# Finding the thickness of a hydrogen-capped film with (11-20) faces that gives SiGe (P-6m2) the wanted electron affinity

In this exercise, the thickness of a hydrogen-capped film with (11-20) faces is varied until the electron affinity of SiGe (P-6m2) lies within 0.01 eV of 3.27 eV. The electron affinity is calculated with PBE in CP2K. Structures were not relaxed with the method used here but earlier, with r2SCAN. The settings that can be run are 5.9, 7.8, 9.8 and 11.7 Å, and nothing in between.

The first run, at 9.8 Å, gives 3.34 eV.

The value is too high. One run alone does not tell the direction, so we try 7.8 Å next and get 3.27 eV. That is close enough to 3.27 eV to lie within the tolerance, so the search stops after two runs.